# A search among films that contain boron for a given net spin moment per atom

Among 10 films that contain boron, a crystal is sought whose net spin moment per atom is 1.35 μB, to within 0.03 μB. For this purpose the net spin moment per atom is calculated candidate by candidate with PBEsol using the unnamed plane-wave code. Values of the mean nearest-neighbour distance are available from earlier calculations for all candidates and are summarised in the following table.

\begin{tabular}{lrrr}
\hline
candidate & crystal structure & film & mean nearest-neighbour distance (Å) \\
\hline
NdB6(110) & Pm-3m & 8.7 Å & 1.8441 \\
Fe2MoB4(001) & Immm & 6.2 Å & 1.9372 \\
Mn5Fe3Ru2B10(100) & – & 7 Å, Ru at the surface & 1.9409 \\
Fe2B(101) & I4/mcm & 4.8 Å & 2.0398 \\
CoNiB(010) & Ima2 & 7.4 Å & 1.9908 \\
Zr3MnCo2B3C3(100) & – & 10 Å, Mn at the surface & 1.8136 \\
Cr2Mo5B14(11-20) & – & 11 Å, Cr at the surface & 1.9212 \\
Zr3FeCo2B3C3(100) & – & 10 Å, Fe at the surface & 1.8192 \\
FeCoB(110) & Fmmm & 7.1 Å & 2.0228 \\
MnFeB2(100) & Pmn2\_1 & 8.9 Å & 1.9284 \\
\hline
\end{tabular}

In earlier results for films that contain boron, the net spin moment per atom mostly rises with the mean nearest-neighbour distance, a larger mean nearest-neighbour distance going with a larger net spin moment per atom. This trend guides the selection.

For the first candidate, NdB6(110), the calculation gives 0.48 μB. A crystal with a larger mean nearest-neighbour distance is needed because the last value is too low. The choice falls on Fe2B(101) (mean nearest-neighbour distance 2.0398 Å), which gives 1.36 μB. The target of 1.35 μB is met within the tolerance, and the search among the crystals ends here.